The question here is at which biaxial strain in the (001) plane the volume per atom of TiSi2O6 (C222) comes to 15.83 Å³, to within 0.02 Å³. Calculations with rigid-ion Morse in LAMMPS are used to find it. For this question, results are available only for 0, +1, +2 and +3 %.

We begin at 0 %, which gives 15.52 Å³.

We know that stretching a crystal usually gives it more volume. With the current value too low, this points to +1 % as the next setting, and the run there gives 15.63 Å³.

If we draw a straight line through the last two results, it meets the target near +2.8 %. We therefore run at +3 %, the closest available setting, and obtain 15.82 Å³.

This value is close enough to the target, so the search is finished.